To locate the thickness of a film with (0001) faces that brings the minimum direct gap of GeO2 (P3_221) to 4.3 eV (tolerance 0.1 eV), we carried out a series of SCAN calculations with VASP. The crystal structures had previously been relaxed with r2SCAN. Calculations are available only at the following settings: 5.7, 7.6, 9.5 and 11.4 Å.

At 5.7 Å, the calculation gives 2.6 eV.

The first run used the extreme setting and returned a value that was too low. This left settings on a single side of it, of which 7.6 Å was tried next. The result was 3.3 eV.

The last step went in the right direction but not far enough, so the next run was made further on, at 9.5 Å. It gives 4.1 eV.

The value approached the target but did not reach it. A run further along, at 11.4 Å, gives 4.3 eV.

This lies within the tolerance of the target value, and the search therefore stops here.